# Choosing the pressure that gives YScAl2O6 (P2_1/c) a wanted lattice parameter a

The task is to find the pressure that gives YScAl2O6 (P2_1/c) a lattice parameter a of 5.156 Å. The result may differ from the target by 0.002 Å. Each run uses PBEsol in VASP. The only settings that can be computed are 0, 2.5, 5 and 7.5 GPa.

We begin with a run at 2.5 GPa. This gives 5.162 Å. At this point the value is too high. The relevant fact is that pressure usually shortens the lattice parameters. This points to 5 GPa as the next setting. The run gives 5.153 Å. No available setting meets the target. The results for 2.5 GPa and 5 GPa lie on either side of 5.156 Å. Both miss the tolerance. The closest is 5 GPa, which gives 5.153 Å. Straight-line interpolation puts the target at about 4.2 GPa.